Target minimum direct gap within crystals that contain cadmium

Among 13 crystals that contain cadmium, one with a minimum direct gap of 1.751 eV within 0.080 eV is sought. HSE06 calculations in the unnamed code, one candidate at a time. Prior structure relaxation: PBE.

Each candidate with its mean atomic mass, known beforehand:

| candidate | structure | mean atomic mass (u) |
|---|---|---|
| Rb2Cd2I3Cl3 | P-4m2 | 88.28 |
| Cd2SnO4 | spinel | 58.22 |
| Cd3TeS2 | P3m1 | 88.16 |
| RbKCd2O3 | R-3m | 56.77 |
| HfCdO3 | Cm | 67.78 |
| CdHgTeS | P-4m2 | 118.16 |
| ZnCd3Hg2Te6 | P3m1 | 130.78 |
| Cs2Cd2I3Cl3 | P-4m2 | 97.77 |
| Zn4CdGeO6 | Cm | 45.21 |
| Zn3CdO4 | Pm | 46.57 |
| K2Cd2I3Cl3 | P-4m2 | 79.01 |
| CdPbTeS | R3m | 119.82 |
| Sc2Zn2CdO6 | R3m | 39.01 |

Earlier results for crystals that contain cadmium show that a higher mean atomic mass mostly goes with a smaller minimum direct gap. This guides the choice of candidates.

Candidate 1 is Rb2Cd2I3Cl3, with a minimum direct gap of 1.899 eV. The result is too high, which points to a higher mean atomic mass. The next candidate is therefore Cs2Cd2I3Cl3, with a mean atomic mass of 97.77 u, and it gives 1.780 eV. Match found after two runs: this crystal meets 1.751 eV within tolerance.